# A crystal with a chosen longitudinal speed of sound from among crystals of two elements

Among 17 crystals of two elements, we look for a longitudinal speed of sound of 7.896 km/s, allowing 0.200 km/s. Candidates are calculated one after another with PET-MAD-S 1.6 in UPET. Earlier calculations give the mean nearest-neighbour distance of each candidate, listed below.

| candidate | structure | mean nearest-neighbour distance (Å) |
|---|---|---|
| Hf3As4 | C2/m | 2.6449 |
| SnP | I4mm | 2.5905 |
| CuRh3 | Cu3Au type | 2.6614 |
| Th2Al | I4/mcm | 3.1105 |
| AlMo3 | P4/mmm | 2.7032 |
| FeS2 | Pnnm | 2.2038 |
| TaNb6 | I4/mmm | 2.8696 |
| Si3Ge | P-4m2 | 2.3702 |
| Si7Pb9 | Cm | 2.6474 |
| InAs | zinc blende | 2.6426 |
| Si9Ge5 | Cm | 2.3728 |
| MoO3 | P6/mmm | 1.8973 |
| Si11Ge | P3m1 | 2.3613 |
| TaNb3 | Fm-3m | 2.8714 |
| RuBi2 | Pnnm | 2.7237 |
| SrBi3 | Cu3Au type | 3.5691 |
| Cu3Rh | Cu3Au type | 2.5814 |

Since earlier results for crystals of two elements mostly pair a larger mean nearest-neighbour distance with a lower longitudinal speed of sound, we choose candidates accordingly.

The first candidate is Si9Ge5, with a longitudinal speed of sound of 6.532 km/s. Since the value falls short, we try FeS2, whose mean nearest-neighbour distance is smaller at 2.2038 Å. It gives 8.042 km/s. This crystal fits the search, and no further candidates need to be checked.